Which of 10 crystals of two elements reaches a reflectance at 589 nm of 15.1 %, within 2.0 %? r2SCAN calculations in VASP test one candidate at a time.

The band gap of every candidate is known from earlier calculations and listed below.

```
candidate    structure  band gap (eV)
TaP             I4_1md            0.0
MgSe       zinc blende            3.3
TaAg3           P4/mmm            0.0
PbO2            rutile            0.0
CdTe            P3_121            0.6
CdS          rock salt            0.7
NbPt         CsCl type            0.0
HgS          rock salt            0.0
Al2Mo3          P4/mbm            0.0
Ag3Sn             Imm2            0.0
```

Among crystals of two elements, those whose band gap is larger have mostly shown a lower reflectance at 589 nm in earlier results. The search uses this as a guide.

The first candidate, HgS, gives 35.4 %. To come down, the next choice is CdTe, whose band gap of 0.6 eV is larger. It gives 33.6 %. The result is too high. Next comes CdS, whose band gap is larger (0.7 eV). It gives 26.2 %. This is too high. The next candidate should have a larger band gap. MgSe, at 3.3 eV, gives 14.1 %. That matches the target of 15.1 %, so this is the crystal sought, found after four runs.